The question was which share of Sb replaced by P brings the band gap of Al4SbAs3 (Pmm2) to 0.84 eV, give or take 0.03 eV. I answered it with PBE runs in the unnamed plane-wave code. The calculations can only be done at 0, 33.3, 66.7 and 100 %, so those are the values to pick from.

I began with a run at 33.3 %. It came out at 1.21 eV. That was above the target, and one run can't show the direction. A second run at 0 % gave 0.85 eV. This lies within the tolerance of the target. The search took two runs.